A value of the biaxial strain in the (001) plane is looked for at which the volume per atom of Au (fcc) lies within 0.008 Å³ of 16.962 Å³. The calculations are done in VASP with PBEsol. Runs are restricted to a fixed set of settings, namely -0.8, 0, +0.8 and +1.6 %.

At 0 %, the first run gives 16.984 Å³. The result obtained so far is too high. This can be corrected by using the fact that stretching a crystal usually gives it more volume. On that basis -0.8 % is chosen, giving 16.942 Å³. The search ends here without success. Between -0.8 % and 0 % there is no further setting, and the target of 16.962 Å³ is passed somewhere between their results, yet both lie outside the tolerance. -0.8 % gives the nearest value, 16.942 Å³. Interpolating linearly, about -0.42 % would be needed.